At which share of Si replaced by Ge does Zr2TiPdSi4 (Pm) have a distance to the site's neighbours of 2.8553 Å, within 0.0010 Å? This is determined with r2SCAN calculations in VASP 6.6.1. The answer must come from runs at 0, 6.25, 12.5 and 25 %, since these are the only settings that can be computed.

Starting at 25 % gives 2.8636 Å. The first run already used a setting at the end of the range, and its value came out too high. That leaves only the settings on one side of it, so the next run uses 12.5 %. It gives 2.8585 Å. A straight-line estimate gives about 4.7 %. The nearest setting, 6.25 %, yields 2.8549 Å. That meets the target within the tolerance. The search stops here after three runs.